### On the biaxial strain in the (001) plane required for a given density of Ba3ZrSn2O9 (Cmmm)

For Ba3ZrSn2O9 (Cmmm), the biaxial strain in the (001) plane is sought at which the density comes to 6.767 g/cm³, within 0.010 g/cm³. Each run is a calculation with PBE in VASP. The set of settings at which calculations were possible is limited to -2.25, -1.5, -0.75 and 0 %.

At 0 %, the initial run yields 6.593 g/cm³. The value obtained so far is too low. Since stretching a crystal usually lowers its density, the next run uses -1.5 %, which gives 6.731 g/cm³. The value approached the target without reaching it, so the setting is taken further, to -2.25 %, where the result is 6.801 g/cm³. Between the adjacent settings -2.25 % and -1.5 % the result passes the target of 6.767 g/cm³, but neither lies within the tolerance. The nearest result is that of -2.25 %, namely 6.801 g/cm³. By linear interpolation, the target would be reached at about -1.89 %.